Using VASP 6.6.1 with PBEsol, candidates from 13 films that contain aluminium are calculated one by one until one has a work function of 4.375 eV within 0.040 eV. From earlier calculations, each candidate has a known mean nearest-neighbour distance:

| candidate | crystal structure | film | mean nearest-neighbour distance (Å) |
|---|---|---|---|
| LaAl3Cu(100) | I4mm | 10.6 Å | 2.592 |
| Al2Cu(001) | Immm | 16.6 Å | 2.669 |
| Al5Cd2(100) | I4/mmm | 4.4 Å | 2.838 |
| NbAl2Ru3(010) | Cmmm | 12.7 Å | 2.597 |
| SrLaAl4Ge4(11-20) | – | 8 Å, Sr at the surface | 2.622 |
| Al3Sn(100) | I4/mmm | 4.3 Å | 2.875 |
| Al3Ni2Rh(001) | C2/m | 18.7 Å | 2.470 |
| Al3Ir(010) | C2/m | 5.8 Å | 2.525 |
| Cr4AlSi(110) | – | 8 Å, Si at the surface | 2.341 |
| Ba3Al8In4(100) | – | 7 Å, Al at the surface | 2.979 |
| Al3Ni2Cu(010) | Cmmm | 12.3 Å | 2.463 |
| Al6Co2RhRu3(100) | P2/m | 18.6 Å | 2.504 |
| AlBPN(010) | Cm | 4.6 Å | 1.694 |

Among films that contain aluminium, earlier results show that a larger mean nearest-neighbour distance mostly goes with a smaller work function, and the choice follows this.

Starting with Ba3Al8In4(100) gives 3.725 eV. Too low. Turning to a smaller mean nearest-neighbour distance, the next candidate is Al3Ir(010) (2.525 Å), which gives 4.340 eV. With a result matching 4.375 eV, this crystal is the one looked for. It took two runs.